## Finding a target minimum direct gap in crystals of space group C2/m

Goal: among 12 crystals of space group C2/m, find one whose minimum direct gap is 1.18 eV within 0.10 eV. Calculations use HSE06 in VASP, one crystal at a time.

Earlier calculations provide the following values of mean nearest-neighbour distance for the candidates.

| candidate | mean nearest-neighbour distance (Å) |
|---|---|
| HgPb4Te5 | 3.1396 |
| Nb2O5 | 1.8434 |
| SnPb5Se6 | 3.0501 |
| SnPb5Te6 | 3.2195 |
| LaGaAu2O4 | 2.0237 |
| Sr2AgAuO4 | 2.1595 |
| LaScAu2O4 | 2.0700 |
| Li2LaAlO4 | 1.8948 |
| ZnPb4Te5 | 3.0002 |
| KTlO | 2.4494 |
| Mg2GeSnO6 | 1.9736 |
| Sr2CuAuO4 | 2.0876 |

In crystals of space group C2/m, a smaller minimum direct gap mostly goes with a larger mean nearest-neighbour distance, according to earlier results. This guides the search.

1. The search begins with Sr2CuAuO4. The result is 2.86 eV.
2. This is too high, so we pick a crystal with a larger mean nearest-neighbour distance: KTlO, at 2.4494 Å. It gives 2.58 eV.
3. The value is above the target. We move to a larger mean nearest-neighbour distance and try SnPb5Se6 (3.0501 Å), which gives 0.56 eV.
4. The linear estimate is a mean nearest-neighbour distance of about 2.8657 Å. The closest remaining candidate is ZnPb4Te5, at 3.0002 Å, which gives 1.12 eV.

This crystal fits, and the search is done after four runs.